Using G0W0@r2SCAN in VASP, I searched for the share of Ge replaced by Se that gives GeO2 (rutile) a maximum gap near the Fermi level of 2.76 eV, within 0.07 eV. Before these calculations, the structures were relaxed with HSE06. Runs were possible only at 0, 6.25, 12.5 and 25 %, so the answer is limited to these settings.

The run at 6.25 % comes first and gives 3.37 eV. As the value is too high and one run leaves the direction open, my second run is at 12.5 %, with 3.18 eV. A linear estimate from the last two runs puts the target near 26.3 %, so I run at 25 %, the closest available setting. It gives 2.78 eV. It meets the target of 2.76 eV within the tolerance, so I made no further runs.